# Crystals of space group P-1: which one has the wanted bulk modulus

Which of 9 crystals of space group P-1 has a bulk modulus of 207.57 GPa, within 7.00 GPa? Candidates are calculated one at a time with SevenNet-0 using SevenNet 0.13.0.

The table below lists the volume per atom of each candidate. These values come from earlier calculations.

| candidate | volume per atom (Å³) |
|---|---|
| MgAs2H4O8 | 12.55 |
| Sr5Sb2PO12 | 13.82 |
| KLi4TaO5 | 11.33 |
| Na3Y3Se2S4 | 24.09 |
| Na4Ta3SbO12 | 12.05 |
| VCrB2 | 8.75 |
| HfTiTaNbO8 | 12.05 |
| SrAs2H4O8 | 12.37 |
| Sr4HfNb3O12 | 13.64 |

Earlier results for crystals of space group P-1 show a trend. Those with a larger volume per atom mostly have a lower bulk modulus. This trend guides the choice of candidates.

1. The first candidate is SrAs2H4O8. Its bulk modulus comes out as 35.73 GPa.
2. The value falls short of the target. The search moves to a smaller volume per atom. VCrB2 has 8.75 Å³ and gives 287.32 GPa.
3. A straight line through the last two results puts the target at a volume per atom of about 9.90 Å³. Of the crystals left, KLi4TaO5 comes nearest, with 11.33 Å³. It gives 65.20 GPa.

The search stops with no crystal found. To fit, a crystal would need a volume per atom of at least 8.75 Å³ and at most 11.33 Å³. This follows from the results of three runs and from the rule used to pick candidates. No remaining candidate has such a volume per atom. The nearest value came from VCrB2, which has 287.32 GPa.